Finding the biaxial strain in the (001) plane that gives Ni2SiGe (Pmc2_1) a chosen in-plane stress

The question is at which biaxial strain in the (001) plane the in-plane stress of Ni2SiGe (Pmc2_1) reaches -4.02 GPa, within 0.40 GPa. Calculations with SevenNet-l3i5 in SevenNet answer it. Only the settings -3, -1.5, +1.5 and +3 % are available for runs.

The search starts at +1.5 %. The value there is 1.97 GPa.

It is known that more stretching needs more tensile stress. The value reached so far is too high. The next run therefore uses -1.5 %. Its result is -1.91 GPa.

A straight line through the last two runs reaches the target at about -3.1 %. The nearest available setting is -3 %. It gives -3.95 GPa.

The tolerance is met. The search is complete after three runs.